Candidates for a given maximum zone-centre phonon frequency without LO shift among crystals of the CdI2 type

Among 13 crystals of the CdI2 type, a crystal with a maximum zone-centre phonon frequency without LO shift of 406.0 cm⁻¹, within 10.0 cm⁻¹, is sought. Candidates are calculated one after the other with optB88-vdW in CP2K 2026.2. Values of volume per atom from earlier calculations are given below for each candidate.

```
candidate  volume per atom (Å³)
PtSe2                      21.7
PtS2                       18.8
GeSe2                      23.9
TaSe2                      22.8
ZrS2                       22.8
SiS2                       18.4
SiO2                        9.3
HfTe2                      31.8
TiSe2                      22.5
WMo2                       16.0
SnSe2                      27.3
SiSe2                      22.4
LiAu2                      16.5
```

The selection is guided by a trend seen in earlier results for crystals of the CdI2 type: where the volume per atom is larger, the maximum zone-centre phonon frequency without LO shift is mostly lower.

A first calculation was made for HfTe2, giving 164.9 cm⁻¹. The value is too low. The search moves to a smaller volume per atom. For GeSe2, with 23.9 Å³, the result is 257.2 cm⁻¹. From a straight line through the last two points, the target is expected at a volume per atom of about 11.2 Å³. The run was made for SiO2, whose volume per atom of 9.3 Å³ is closest, giving 828.3 cm⁻¹. The linear estimate based on the last two results is a volume per atom of about 20.1 Å³. Since PtS2, with 18.8 Å³, comes nearest among the remaining candidates, it was chosen, and 329.9 cm⁻¹ was found. Drawing a straight line through the last two results gives a volume per atom of about 17.3 Å³ for the target. Among those left, LiAu2 (16.5 Å³) is nearest, and it yielded 411.1 cm⁻¹. With this result, the crystal sought is identified, and the search is stopped.